Objective: identify which of 13 crystals of space group Pmma has a transverse speed of sound of 1.92 km/s, within 0.07 km/s. The transverse speed of sound is calculated for one candidate at a time with SevenNet-l3i5 in SevenNet. Known values of mean atomic mass for all candidates:

```
candidate  mean atomic mass (u)
CrFeTe2                    90.8
YScAl4                     40.3
Fe2CoNi                    57.3
TiSiO4                     23.3
TaNbC2                     74.5
SiSn                       73.4
Sr2SiGeO6                  37.2
TaNbN2                     75.5
HfRuSi2                    83.9
CaScAl4                    32.2
WMoN2                      77.0
HfPdSi2                    85.3
PtW                       189.5
```

Earlier results for crystals of space group Pmma show that those with a higher mean atomic mass mostly have a lower transverse speed of sound. This guides the choice of candidates. Starting with Sr2SiGeO6, the calculation yields a transverse speed of sound of 4.47 km/s. The value is too high. PtW, with its higher mean atomic mass of 189.5 u, is calculated next and yields 1.91 km/s. This crystal meets the criterion, which concludes the search.